**Candidates among crystals that contain sulfur with a prescribed band gap**

Among 14 crystals that contain sulfur, a crystal with a band gap of 1.7 eV, within 0.1 eV, is sought. Calculations with mBJ in VASP are carried out for one candidate after another. All calculations were performed on structures previously relaxed with PBEsol.

Below, the mean atomic mass, already known for every candidate, is listed.

| candidate | structure | mean atomic mass (u) |
|---|---|---|
| Cd4Te2SeS | Pmm2 | 102 |
| CsK3S6 | Cm | 44 |
| MgS | P6_3mc | 28 |
| Hg4Se3S | P-43m | 134 |
| MgIn2S4 | spinel | 55 |
| Zn2Cd2SeS3 | P3m1 | 66 |
| CaZn2SeS2 | P3m1 | 52 |
| ZnS | wurtzite | 49 |
| TiPbSO2 | P4/mmm | 64 |
| ZnBe3Se2S2 | P3m1 | 39 |
| CsK2La3S6 | C2/m | 68 |
| CuAsS2 | R3m | 51 |
| LiInS2 | P3m1 | 46 |
| GeSnS4 | I-4 | 53 |

In the earlier results for crystals that contain sulfur, the band gap was mostly smaller for crystals whose mean atomic mass is higher. This trend guided the order in which candidates were examined.

The calculation for the first candidate, ZnS, yields 3.9 eV.

With the result too high, Cd4Te2SeS is taken next, as its mean atomic mass of 102 u is higher. It gives 1.7 eV.

The target of 1.7 eV is matched within the tolerance by this crystal, and the search was closed after two runs.